This search covers 12 crystals that contain indium and looks for a Debye temperature of 206.63 K within 10.00 K, using PET-OMAD-S as implemented in UPET 0.3.1 for one candidate after another. Earlier calculations give the volume per atom for each candidate, as listed below.

| candidate | volume per atom (Å³) |
|---|---|
| Ga2In2SbAs3 (Cm) | 26.764 |
| YIn2Cu3O6 (C2/m) | 14.133 |
| AlIn5Sb4P2 (P3m1) | 30.348 |
| AlGa2InAs4 (I-42m) | 24.067 |
| InAg3 (Cu3Au type) | 17.755 |
| Al3InBAs5 (R3m) | 22.059 |
| Y3Al3In2N8 (Cm) | 11.690 |
| ZrIn3N4 (Pm-3m) | 12.602 |
| Al2In4Sb2AsP3 (Cm) | 26.641 |
| GaIn2AsN2 (Imm2) | 17.511 |
| GaIn3SbAs2P (Pm) | 27.515 |
| In5AsP4 (Cm) | 25.944 |

A useful guide for crystals that contain indium: in earlier results, a larger volume per atom mostly came with a lower Debye temperature. We choose candidates with this in mind.

First up is Ga2In2SbAs3, with a result of 240.61 K.

Above target, so we go to GaIn3SbAs2P, whose volume per atom is larger at 27.515 Å³. Result: 237.65 K.

That is too high, so next we take a crystal with a larger volume per atom: AlIn5Sb4P2, whose volume per atom is 30.348 Å³. It gives 211.10 K.

That is within the tolerance, so this is the crystal we were looking for.